Finding the biaxial strain in the (001) plane that gives PtSi (Pnma) a chosen in-plane stress

The question is at which biaxial strain in the (001) plane the in-plane stress of PtSi (Pnma) reaches 5.68 GPa, within 0.60 GPa. Calculations with PBEsol in the unnamed code answer it. The available runs are limited to -2, -1, +1 and +2 %.

The first run, at -1 %, gives -2.95 GPa. The result so far is too low. Since more stretching needs more tensile stress, the next setting is +1 %. It gives 2.79 GPa. A straight line through the last two points crosses the target at about +2.0 %. The run at +2 %, the nearest setting, gives 5.33 GPa. This meets the target of 5.68 GPa within the tolerance. The search is complete.